## Screening crystals that contain zinc for a target bulk modulus

This entry follows a search through 8 crystals that contain zinc for a bulk modulus of 107 GPa, within 4 GPa. Each candidate is calculated in turn with SevenNet-l3i5, using SevenNet 0.13.0. Earlier calculations give the formation energy of each candidate, listed below.

```
candidate      structure  formation energy (eV/atom)
ZnCdHg4Te3Se3         Cm                       -0.29
MgZnSn2O6             R3                       -1.80
MgZnO2              R-3m                       -2.00
Mg6ZnO7             C2/m                       -2.50
ZnCdGe2O6             R3                       -1.48
MgZnCd2O4           Amm2                       -1.49
Zn2Hg3Se2S3          R3m                       -0.38
MgZnSnO4            Imma                       -1.83
```

Earlier results for crystals that contain zinc show that those with a higher formation energy mostly have a lower bulk modulus. This helps decide which candidate to try next.

The search begins with Mg6ZnO7, at 143 GPa.

The result is above the target, so the next candidate should have a higher formation energy. MgZnSnO4, with -1.83 eV/atom, comes out at 139 GPa.

That is too high, so next comes a crystal with a higher formation energy: ZnCdGe2O6, at -1.48 eV/atom. It gives 110 GPa.

That matches the target of 107 GPa, so the search ends here.